Finding the biaxial strain in its plane that gives WMo2S6 (single layer) a desired ionisation energy

The aim here is to find the biaxial strain in its plane at which WMo2S6 (single layer) has an ionisation energy of 5.70 eV to within 0.01 eV. We address this with TPSS in VASP. The crystal structures had been relaxed with PBE before these calculations. Runs are available at 0, +1.2, +2.4 and +3.6 % and at no other settings.

The first run, at 0 %, gives 5.91 eV. Because the first run was already at a limit of the range and came out too high, the remaining choices all fall on one side. +2.4 % was next in line and produced 5.76 eV. A straight line through the last two runs reaches the target at about +3.4 %. The nearest available setting is +3.6 %, which gives 5.70 eV. This is close enough to 5.70 eV to satisfy the tolerance, and the search stops at this point.